**In search of the right biaxial strain in the (0001) plane: the volume per atom of TiMo3S8 (P-6m2)**

For TiMo3S8 (P-6m2), I searched for the biaxial strain in the (0001) plane that sets its volume per atom to 17.158 Å³, within 0.040 Å³, using PBE+D3(BJ) in VASP. The settings available to me were limited to -3, -2, -1 and 0 %.

I began with 0 %, which gives 17.461 Å³. So far the value was too high. It is well established that stretching a crystal usually gives it more volume, so the next setting to try was -1 %, and it gave 17.172 Å³. So -1 % does it, giving 17.172 Å³. The search needed two runs.